The band gap of CO2 (P4_2/mnm) is to be brought to 8.50 eV (tolerance 0.01 eV) by varying the pressure. Each run uses HSE06+D3 in VASP. Runs can be set up at 0, 1, 2 and 4 GPa. Intermediate settings are not possible.

Run 1, at 0 GPa, gives 8.32 eV. The starting setting was the end of the available range, and its value was too low. The search can move in one direction only. Next: 2 GPa, giving 8.42 eV.

Straight-line estimate: 3.6 GPa. Next run at the nearest available setting, 4 GPa. Result 8.51 eV. The target was 8.50 eV, and this result is within tolerance. Done.